Our goal was a mean nearest-neighbour distance of 2.6275 Å, within 0.0010 Å, for SiGeSn2 (P-4m2). The question was which biaxial strain in the (001) plane gave this, and we found out by calculation with PBE+D3 in GPAW. We restricted ourselves to -1, -0.5, 0, +0.5 and +1 %, because no calculations could be carried out at any other setting.

At 0 %, the first calculation gave 2.6370 Å. We were too high at this stage. Since stretching a crystal usually moves its atoms apart, we moved to -0.5 %, on the side that should correct this. That run gave 2.6320 Å.

We drew a straight line through the last two results. It crossed the target at about -0.95 %, so we ran the nearest available setting, -1 %, and got 2.6269 Å. This met the target of 2.6275 Å within the tolerance, so we stopped.